The question considered here is which of 11 crystals of space group I-4 that contain tellurium has an effective hole mass of 0.312 mₑ, within 0.009 mₑ. The effective hole mass is calculated for one candidate at a time with PBE in GPAW. Earlier calculations provide the minimum direct gap for every candidate. These values are given in the following table.

| candidate | minimum direct gap (eV) |
|---|---|
| ZnGa2Te4 | 1.04 |
| Ga2HgTe4 | 0.71 |
| AlGaCu2Te4 | 0.53 |
| Zn4TeSe2S | 1.16 |
| AlGaAg2Te4 | 0.58 |
| Li2CdSiTe4 | 1.73 |
| AlInCdTe4 | 1.27 |
| Li2AlGaTe4 | 1.94 |
| AlTlCdTe4 | 0.53 |
| AlGaCdTe4 | 1.47 |
| Ga2CdTe4 | 1.06 |

Within crystals of space group I-4 that contain tellurium, earlier calculations show that a larger effective hole mass mostly accompanies a larger minimum direct gap. Candidates are chosen with this in mind.

The first candidate is Li2AlGaTe4, for which the effective hole mass comes out as 0.384 mₑ. As the result exceeds the target, the next candidate should have a smaller minimum direct gap. AlGaCdTe4, with 1.47 eV, gives 0.312 mₑ. Since this result is within the tolerance, the crystal in question is the one looked for.